### Screening films that contain phosphorus for ionisation energy

Calculations with PBE in CP2K, carried out for one candidate at a time, are used to find which of 12 films that contain phosphorus has an ionisation energy of 8.325 eV within 0.050 eV. Before these calculations, the structures had been relaxed using PBEsol.

The band gap of every candidate is known from earlier calculations and is given in the following table.

```
candidate,crystal structure,film,band gap (eV)
Al2PN(11-20),R3m,10.3 Å,0.786
CaCuP(11-20),P6_3/mmc,8.0 Å,0.784
AlGaPN(11-20),P3m1,7.0 Å,1.148
Al3As2P(010),Cc,17.9 Å,0.962
Al3Ga2P4N(010),Cm,5.6 Å,0.652
Ga2InAs2P(100),Imm2,6.1 Å,0.302
In3SbP2(100),I-4m2,4.3 Å,1.072
AlPO4(100),I-4,10.1 Å,3.942
GaIn3As2P2(010),Cm,4.2 Å,1.691
AlBP2(11-20),R3m,5.3 Å,0.639
AlP(110),–,"10 Å, P at the surface",1.024
AlInP2(11-20),R3m,8.0 Å,1.488
```

For films that contain phosphorus, previous results show a higher ionisation energy in most cases where the band gap is larger. This relation directs the search. The initial calculation, for Ga2InAs2P(100), yields 4.906 eV. This is too low, so a crystal with a larger band gap is taken next: AlPO4(100), whose band gap is 3.942 eV. It gives 8.343 eV. AlPO4(100) meets the target with 8.343 eV, after two runs.